### Matching a given minimum optical phonon frequency among crystals of space group P3m1

The aim is to find which of 12 crystals of space group P3m1 has a minimum optical phonon frequency of 58.9 cm⁻¹, within 4.0 cm⁻¹. The minimum optical phonon frequency is calculated for one candidate at a time with PBEsol in VASP 6.6.1. The candidates and their mean nearest-neighbour distances, taken from earlier calculations, are as follows.

| candidate | mean nearest-neighbour distance (Å) |
|---|---|
| AlSbP2 | 2.43 |
| Al2NiCu | 2.46 |
| AlGaCO | 1.91 |
| AlGaIn4P6 | 2.45 |
| Hf2TiC2N | 2.22 |
| AlGaBAs3 | 2.26 |
| CdS | 2.53 |
| MgCd5Se6 | 2.62 |
| Mg3CdSeS3 | 2.47 |
| MgSnPbTe3 | 3.07 |
| Ga2CO | 1.97 |
| GaIn5Sb6 | 2.78 |

The choice was guided by a trend found in earlier results for crystals of space group P3m1: where the mean nearest-neighbour distance is larger, the minimum optical phonon frequency is mostly lower.

The first candidate is MgCd5Se6, with a calculated minimum optical phonon frequency of 16.9 cm⁻¹. This result is too low, so a crystal with a smaller mean nearest-neighbour distance is taken next: AlGaBAs3, with 2.26 Å. It gives 58.1 cm⁻¹. As the result lies within the tolerance, the search ended with this crystal.